## Finding the pressure that gives CdPbS2 (P3m1) a target volume per atom

You vary the pressure for CdPbS2 (P3m1) until its volume per atom comes to 29.1 Å³ within 0.1 Å³. The calculations run in GPAW with r2SCAN. You can run the calculation only at 0, 0.5, 1 and 2 GPa.

Run one uses 0 GPa and returns 29.8 Å³. So far the result is too high. We know that pressure lowers the volume per atom. This tells us which side to search, and the next run uses 0.5 GPa, which gives 29.5 Å³. A straight line through the two latest points meets the target at roughly 1.17 GPa. At 1 GPa, the nearest setting, the result is 29.1 Å³. That meets the target within the tolerance. The search ends here, after three runs.